**Tuning the net spin moment per atom of Co (fcc) by thickness of a film with (001) faces**

This search looks for the thickness of a film with (001) faces at which Co (fcc) has a net spin moment per atom of 1.647 μB, within 0.006 μB. Each run uses PBEsol in VASP. Runs are available only at 5.2, 10.4, 15.6 and 20.8 Å.

Starting at 5.2 Å, the calculation gives 1.749 μB. The starting setting was the most extreme one available. Its value exceeded the target. Settings on the far side do not exist, so the search moved the other way. With 10.4 Å, the value is 1.661 μB.

The direction was right, and the step was too small. At 20.8 Å, further on, the result is 1.625 μB. The target lies between the results at 10.4 Å and 20.8 Å. The next run is at 15.6 Å, between them. It gives 1.645 μB. No further runs are needed. The tolerance is met.